# Required biaxial strain in the (100) plane for a target band gap in ZnCdSi2As4 (I-4)

We need the biaxial strain in the (100) plane that brings the band gap of ZnCdSi2As4 (I-4) to 1.90 eV, within 0.01 eV. Runs are made with TASK in VASP. The crystal structures were relaxed beforehand with HSE06. We can run at -1, 0, +1 and +2 % and at no other setting.

We begin at 0 % and get 1.96 eV.

Too high. The direction is not yet known. A probe at -1 % gives 1.99 eV.

A linear estimate puts the target near +2.0 %. The run at +2 %, the nearest available, gives 1.77 eV.

The target lies between the results at 0 % and +2 %. Next is +1 %, between them. It gives 1.90 eV.

The target was 1.90 eV. This result is within the tolerance, so the search stops.

The runs above are summarized in the table below, oldest first.

```
strain (%)  band gap (eV)
0                    1.96
-1                   1.99
2                    1.77
1                    1.90
```